**Screening crystals that contain phosphorus for a target formation energy**

Among 9 crystals that contain phosphorus, one with a formation energy of -0.217 eV/atom (tolerance 0.030 eV/atom) is sought. The formation energy is calculated candidate by candidate using SevenNet-l3i5 in SevenNet.

The candidates are listed below with their mean atomic mass, which is already known.

```
candidate   structure  mean atomic mass (u)
B7PN6           I-4m2                    14
Ga5SbAsPN2         Cm                    60
AlGa3PN3           Pm                    39
In3SbAsP         P3m1                    95
TiInP2         P4/mmm                    56
NaIn3P2Te2      P-4m2                    86
Al4PN3             Pm                    23
Mg3AsP           Pmm2                    36
MgRuP2            R3m                    47
```

In earlier results for crystals that contain phosphorus, those with a higher mean atomic mass have mostly had a higher formation energy. This trend, which holds for crystals that contain phosphorus, is used to guide the choice.

AlGa3PN3 is tried first and gives -0.427 eV/atom.

As the result is too low, the search moves to a higher mean atomic mass, choosing TiInP2 (56 u). This gives -0.419 eV/atom.

Since this lies below the target, the next candidate is Ga5SbAsPN2, with a higher mean atomic mass of 60 u. It gives -0.074 eV/atom.

The search ended without a match. Going by the results so far and the rule that guided the search, the wanted crystal should have a mean atomic mass between 56 u and 60 u, but none of the untried candidates falls within that range. The closest result was that of Ga5SbAsPN2, at -0.074 eV/atom.